This entry searches 8 films that contain bromine for one with a surface energy of 0.380 J/m², within 0.010 J/m². Candidates are calculated one by one with MACE-MPA-0+D3(BJ) in MACE. The table below gives the mean nearest-neighbour distance of every candidate. These values come from earlier calculations.

| candidate | crystal structure | film | mean nearest-neighbour distance (Å) |
|---|---|---|---|
| CdSbS2Br(010) | C2/m | 7.8 Å | 2.57 |
| Cs2ScCoBr6(10-10) | P-3m1 | 13.1 Å | 2.85 |
| CdBiS2Br(100) | C2/m | 19.9 Å | 2.63 |
| Cs3I2Br(100) | Cmmm | 12.6 Å | 3.80 |
| Na5Br2Cl3(100) | C2/m | 4.5 Å | 2.70 |
| BaBiBrO2(100) | I4mm | 6.1 Å | 2.45 |
| PbSbS2Br(100) | C2/m | 13.7 Å | 2.67 |
| K2BrCl(11-20) | R-3m | 4.5 Å | 3.04 |

For films that contain bromine, earlier results indicate that the surface energy is mostly lower where the mean nearest-neighbour distance is larger. The search uses this to decide which candidate to try.

The first candidate is CdBiS2Br(100). Its surface energy is 0.537 J/m². The result is above the target. Cs2ScCoBr6(10-10) has a larger mean nearest-neighbour distance (2.85 Å) and is tried next. It gives 0.192 J/m². A straight line through the last two points meets the target near a mean nearest-neighbour distance of 2.73 Å. Among those left, Na5Br2Cl3(100) is nearest with 2.70 Å. Its result is 0.344 J/m². By a straight line through the two latest results, the target lies near a mean nearest-neighbour distance of 2.66 Å. PbSbS2Br(100) is closest among the rest, at 2.67 Å, and gives 0.378 J/m². This is the crystal searched for. The search ends.